Bulk modulus across crystals of space group Cmmm: search for a target value

Among 10 crystals of space group Cmmm, we look for one whose bulk modulus equals 144.0 GPa, within 5.0 GPa, calculating one candidate after another with PET-OMat-S in UPET 0.3.1. Earlier calculations provide the following values of the volume per atom for the candidates.

| candidate | volume per atom (Å³) |
|---|---|
| Al5Co2Ru3 | 12.849 |
| Al3Fe4Ni | 11.619 |
| MnFe14Co | 11.386 |
| Al6CuPt3Rh2 | 14.107 |
| SrEuAl8 | 21.814 |
| BaEuAl8 | 22.546 |
| CrPt5 | 15.069 |
| TaNbAl10Pt4 | 15.515 |
| CaEuAl8 | 21.250 |
| SiTeO4 | 11.224 |

Earlier results for crystals of space group Cmmm show that those with a larger volume per atom mostly have a lower bulk modulus. This guides the choice of the next candidate.

The search begins with Al3Fe4Ni. Its bulk modulus comes out at 127.5 GPa. Since the value is too low, the next choice is SiTeO4, with a smaller volume per atom of 11.224 Å³. The calculation returns 180.7 GPa. To bring the result down toward the target, we choose a larger volume per atom: MnFe14Co with 11.386 Å³, giving 144.2 GPa. This meets the target of 144.0 GPa, and the search stops after three runs.